To find the pressure that brings the lattice parameter c of Mo4TeSeS6 (Pm) to 12.01 Å (within 0.04 Å), I ran a series of SevenNet-l3i5+D3(BJ) calculations in SevenNet 0.13.0. Keep in mind that I can only compute at 0, 2, 4 and 8 GPa.

At 0 GPa the first calculation gives 12.50 Å. So far the value is too high. We know that pressure usually shortens the lattice parameters, so the next setting I tried was 4 GPa. It gave 12.02 Å. That meets the target within the tolerance, after two runs.